Task: among 9 crystals of space group I4/mcm, find one whose elastic constant C11 is 110.34 GPa, within 10.00 GPa. Candidates are computed one after another. We use PET-OMat-S in UPET.

Earlier calculations give the mean nearest-neighbour distance of each candidate. The table lists these values.

| candidate | mean nearest-neighbour distance (Å) |
|---|---|
| In2Pt | 2.8626 |
| GaTlTe2 | 2.8828 |
| Ta2Ni | 2.5655 |
| CoPb2 | 2.8829 |
| Al2Pt | 2.6405 |
| KPb2Br5 | 3.0505 |
| Co2Ni | 2.2698 |
| VMo4Si2Ge | 2.5295 |
| Th2Ag | 3.1238 |

Among crystals of space group I4/mcm, a larger mean nearest-neighbour distance mostly goes with a lower elastic constant C11. Earlier results show this. We use it to pick the next candidate.

1. The first candidate is GaTlTe2. Its elastic constant C11 comes out as 29.81 GPa.
2. This is too low. So a crystal with a smaller mean nearest-neighbour distance comes next. That is Al2Pt, with a mean nearest-neighbour distance of 2.6405 Å. It gives 167.80 GPa.
3. Too high. The next candidate needs a larger mean nearest-neighbour distance. We take In2Pt, at 2.8626 Å. The result is 123.99 GPa.

Final step: no candidate qualifies. The results so far call for a mean nearest-neighbour distance between 2.8626 Å and 2.8828 Å. The search rule points to the same range. None of the candidates not yet tried lies there. Of all three runs, the closest result was 123.99 GPa, for In2Pt.